Question: at which strain along [001] under uniaxial stress does the volume per atom of Y2SiGeO7 (Cm) reach 13.537 Å³, within 0.008 Å³? Calculations with PBEsol in Quantum ESPRESSO answer it. We can run at -1, 0, +1 and +2 % only.

The search starts at 0 %, which gives 13.480 Å³. The value so far is too low. Since stretching a crystal usually gives it more volume, the next run uses +1 %, which gives 13.522 Å³. Still short of the target, the search goes further to +2 %: 13.564 Å³. The target of 13.537 Å³ falls between the results for +1 % and +2 %, and neither is close enough. The best available is +1 %, with 13.522 Å³. Interpolating linearly between the two gives about +1.4 %.